Screening crystals that contain thulium by volume per atom

This search covers 13 crystals that contain thulium. The goal is a volume per atom of 10.65 Å³, within 0.50 Å³. Each candidate is calculated in turn with PBE in VASP. The mean atomic mass is already known for each candidate. It is listed below.

```
candidate     structure  mean atomic mass (u)
Tm4CrSi          P4/mcc                125.97
Tm2Al3Co14         R-3m                 65.47
Ho8Tm4Ni5Sb        Immm                133.91
Tm2Mn21B6         Fm-3m                 53.67
TmFe2C2            Fddd                 60.93
TmCo4C4          P4_2/n                 50.30
TmSc2CoGe3         C2/m                 76.52
Ho3TmMn8             Cm                 91.94
Tm2Ga2Fe15C3       R-3m                 61.41
LiLa2TmNi3         Cmcm                 89.97
TmAl7Fe5           Imm2                 49.00
TmAl8Ni4         I4/mmm                 47.66
TmCo2Si            Pnma                 78.72
```

Earlier results for crystals that contain thulium show a trend. Those with a higher mean atomic mass mostly have a larger volume per atom. This trend guides the choice of candidates.

The first crystal tried is TmCo2Si, with a volume per atom of 14.51 Å³.

The value exceeds the target. The search moves to a lower mean atomic mass. Tm2Mn21B6 has 53.67 u and gives 10.77 Å³.

This matches the target of 10.65 Å³ within the tolerance. The search ends with this crystal.